### The estimated Vickers hardness of crystals of space group C2 and the selection of a candidate

In this section, 9 crystals of space group C2 were searched for one with an estimated Vickers hardness of 5.9 GPa to within 0.4 GPa. The runs were made one after another with PBEsol in VASP.

The formation energy of each candidate was known from earlier calculations and is listed in the following table.

| candidate | formation energy (eV/atom) |
|---|---|
| AlIn4As3P2 | -0.25 |
| Ga2In3P5 | -0.27 |
| Al6Sb2As3P | -0.31 |
| AlIn3Sb2As2 | -0.16 |
| Si3Ge3N8 | -0.67 |
| Al6Sb2AsP3 | -0.35 |
| Al2GaInB2Sb6 | 0.22 |
| Si3Ge2SnN8 | -0.56 |
| Al8Sb4As3P | -0.27 |

The selection was guided by earlier results for crystals of space group C2, in which the estimated Vickers hardness was mostly lower where the formation energy was higher. A first calculation, for Al2GaInB2Sb6, gave an estimated Vickers hardness of 4.7 GPa. Too low a value led to AlIn3Sb2As2, whose formation energy of -0.16 eV/atom was lower. The calculation gave 3.8 GPa. Against expectation, the result for AlIn3Sb2As2 lay further from the target, showing that the formation energy was not all that counted. Further candidates followed. Since the result was too low, the search moved to AlIn4As3P2, a crystal with a lower formation energy of -0.25 eV/atom. Its value was 4.7 GPa. A straight line through the last two results put the target at a formation energy of about -0.37 eV/atom. Of the candidates left, Al6Sb2AsP3 came nearest, at -0.35 eV/atom, and it gave 5.6 GPa. This crystal matched the target, and the search was complete after four runs.